### The pressure at which PbAsO3 (Fm-3m) reaches a desired mean nearest-neighbour distance

We look for the pressure that brings the mean nearest-neighbour distance of PbAsO3 (Fm-3m) to 2.054 Å, within 0.001 Å, using PBEsol calculations in VASP. We can compute the crystal only at 0, 2, 4 and 8 GPa.

Starting at 0 GPa, we get 2.081 Å. The current value is too high. It is known that pressure usually brings the atoms closer together, so the search shifts to 4 GPa and finds 2.066 Å. Drawing a straight line through the two latest points puts the target near 7.2 GPa. At 8 GPa, the nearest setting we can use, the value is 2.054 Å. The value falls inside the tolerance around the target, which ends the search after three runs.

Here are all the runs, in the order they were made.

```
pressure (GPa)	mean nearest-neighbour distance (Å)
0	2.081
4	2.066
8	2.054
```